# AlGaInN3 (P3m1): solving for the strain along [11-20] under uniaxial stress at a wanted density

Question: at what strain along [11-20] under uniaxial stress does the density of AlGaInN3 (P3m1) reach 5.61 g/cm³, within 0.01 g/cm³? I answered this with PBEsol calculations in VASP. The setting can only take the values 0, +1.2, +2.4 and +3.6 %.

The initial calculation at 0 % gives 5.67 g/cm³. Current result: too high. Stretching a crystal usually lowers its density, so the correction points one way, and +1.2 % is the next run. It gives 5.64 g/cm³.

Fitting a line through the last two results puts the target near +2.4 %. I ran the nearest setting, +2.4 %: 5.61 g/cm³. This meets the target within the tolerance. Total: three runs.